Our question concerns Zn2TeSe (P-4m2): what pressure brings its minimum direct gap to 1.146 eV, give or take 0.010 eV? To find out, we run AM05 calculations in Quantum ESPRESSO. The crystal structures used here had been relaxed beforehand with PBEsol. The calculations in this exercise can only be run at the following settings: 0, 2, 4 and 6 GPa.

We begin with a run at 0 GPa, which gives 0.990 eV. Run one took an extreme setting and fell short. Settings on one side are all that is left. Trying 2 GPa gives 1.079 eV. Fitting a straight line through the last two runs, we expect the target at about 3.5 GPa, so the next run is at 4 GPa, the nearest possible setting. It gives 1.150 eV. Since the value now falls within the tolerance, no further runs are needed, and the search finishes after three runs.